The question here is which biaxial strain in the (11-20) plane brings the density of TiMo3 (R-3m) to 9.29 g/cm³, with a tolerance of 0.03 g/cm³. The runs were done with PBEsol in GPAW. We can run the calculations at -3, -1.5, 0, +1.5 and +3 %, and at no other settings.

Our first run is at +1.5 %. It yields 8.99 g/cm³.

Our value is too low. It is known that stretching a crystal usually lowers its density. Following that, we try -1.5 % and obtain 9.27 g/cm³. The result lies within the tolerance, and the search is done after two runs.